Problem: find one of 9 crystals that contain aluminium with a volume per atom of 34.121 Å³, allowing 0.500 Å³. Calculations use PET-OMat-S in UPET, one candidate at a time. The mean atomic mass is already known for each candidate:

```
candidate      structure  mean atomic mass (u)
AlIn3Ag4Te8           C2                113.98
Ti3Al8              C2/m                 32.68
ScAlGaInN4          P2/m                 39.06
AlFe2Re          Heusler                 81.22
Ti4AlCN4             R3m                 28.65
Al4Sb3As           Pm-3m                 68.52
Al6Co2NiPtRh2       Imm2                 61.61
Al3NiCu2          P4/mmm                 44.46
Al4PN3                Pm                 22.62
```

For crystals that contain aluminium, earlier results indicate that the volume per atom is mostly larger where the mean atomic mass is higher. The choice of candidates follows this trend.

The first candidate is Ti3Al8. Its volume per atom comes out as 16.031 Å³. This is too low, so a crystal with a higher mean atomic mass is tried next: AlIn3Ag4Te8, whose mean atomic mass is 113.98 u. It gives 34.136 Å³. The result meets the target of 34.121 Å³, so this is the crystal that was looked for.